Here the question is which of 12 crystals that contain lead reaches a maximum zone-centre phonon frequency without LO shift of 146.8 cm⁻¹, within 20.0 cm⁻¹. The candidates are calculated with SevenNet-0 in SevenNet, one at a time. The following table lists the candidates together with their mean atomic mass, which is already known.

| candidate | structure | mean atomic mass (u) |
|---|---|---|
| HfTi2PbO6 | P4/mmm | 58 |
| TiRuPb2O6 | I4/m | 66 |
| ScTaPb2O6 | P4/mmm | 74 |
| FeCo2Pb | Heusler | 95 |
| HgPb3Te4 | R3m | 167 |
| Ti2SnPbO6 | Fm-3m | 52 |
| TiPb2BiO6 | Fm-3m | 77 |
| BaPbBr2F2 | R-3m | 90 |
| NaPbO2 | P4/mmm | 66 |
| Ba2WPbO6 | I4/m | 76 |
| ZrTaPb2O6 | P4/mmm | 78 |
| Sr2ZrPbO6 | C2/m | 57 |

Earlier results for crystals that contain lead show that those with a higher mean atomic mass mostly have a lower maximum zone-centre phonon frequency without LO shift, and this guides the choice of candidates.

The search starts with ZrTaPb2O6, which gives 603.1 cm⁻¹. This is above the target. A higher mean atomic mass should help. HgPb3Te4 has a mean atomic mass of 167 u, and its result is 127.5 cm⁻¹. With this result the search ends: this crystal is the one that was looked for.